### Selecting films that contain calcium by surface energy

Calculations with MACE-MPA-0 in MACE, done one candidate at a time, are used to find which of 12 films that contain calcium has a surface energy of 0.72 J/m² within 0.02 J/m².

Below, the mean nearest-neighbour distance of each candidate is given as found in earlier calculations.

```
candidate         crystal structure    film  mean nearest-neighbour distance (Å)
CaMg2Bi2(0001)                P-3m1   7.6 Å                                 2.92
CaAlSi(11-20)                 P-6m2   4.2 Å                                 2.69
CsCaBr3(10-10)             P6_3/mmc   6.7 Å                                 3.06
CaAlInO4(11-20)                 R3m   6.8 Å                                 1.97
CaFe2P2(101)                 I4/mmm   7.1 Å                                 2.35
CaPd2As2(100)                I4/mmm   4.3 Å                                 2.56
CaCuSb(11-20)              P6_3/mmc   4.4 Å                                 2.66
Ca2CuO3(010)                   Immm   7.6 Å                                 2.06
CaSi2(11-20)              CdI2 type   5.8 Å                                 2.64
BaSrCa2Sb2O(100)               I4mm   9.6 Å                                 2.77
CaCu2S2(11-20)                P-3m1  15.4 Å                                 2.44
CaLi2GeO4(100)                I-42m   7.7 Å                                 1.90
```

Earlier results for films that contain calcium show that those with a larger mean nearest-neighbour distance mostly have a lower surface energy. This guides the choice among the candidates.

The first candidate is CaLi2GeO4(100), with a surface energy of 1.03 J/m². With the result too high, Ca2CuO3(010) is chosen for its larger mean nearest-neighbour distance of 2.06 Å. It returns 1.03 J/m². Since the result exceeds the target, CaFe2P2(101) follows, its mean nearest-neighbour distance being larger at 2.35 Å. The result is 1.62 J/m². CaFe2P2(101) does not follow the rule of thumb: its result lies further from the target. The mean nearest-neighbour distance is only part of the picture. With the result too high, CsCaBr3(10-10) is chosen for its larger mean nearest-neighbour distance of 3.06 Å. It returns 0.07 J/m². The last two points, taken on a straight line, suggest a mean nearest-neighbour distance of about 2.76 Å. The best remaining match is BaSrCa2Sb2O(100), with 2.77 Å, and its result is 0.72 J/m². Here the crystal that was looked for is found, and no further candidates are needed.